Crystals of space group Cm screened for a target Debye temperature

Among 12 crystals of space group Cm, one is sought with a Debye temperature of 683.74 K, within 8.00 K. Since each Debye temperature must be calculated with MACE-MPA-0 in MACE, the candidates are taken one by one. Earlier calculations give the volume per atom for each candidate, as shown below.

```
candidate,volume per atom (Å³)
Sc2HfGeO7,13.9
Si2GeSnC,18.4
WMoSbAsP2,17.1
AlGaIn6Te7S,33.0
Ta3Nb2VN3,13.2
ScAl4Ga3N8,11.5
Y2TiSiO7,14.3
Ga2In4Sb2AsP3,27.9
GaIn2N3,14.5
Ta2Nb4O15,13.4
MgTiSe3,23.0
AlGa3GeSb2Te,28.6
```

Earlier results for crystals of space group Cm show that those with a larger volume per atom mostly have a lower Debye temperature. This guides the choice of the next candidate.

1. The search opens with Y2TiSiO7. Its Debye temperature is 438.60 K.
2. Too low. We move to a smaller volume per atom and take Ta3Nb2VN3, whose volume per atom is 13.2 Å³. The result is 421.18 K.
3. The result for Ta3Nb2VN3 moved away from the target, against the rule of thumb, so the volume per atom is not all that counts. The search continues. Since the value lies below the target, ScAl4Ga3N8 follows, with its smaller volume per atom of 11.5 Å³. It yields 684.55 K.

Since this is within the tolerance, this crystal is the one that was looked for.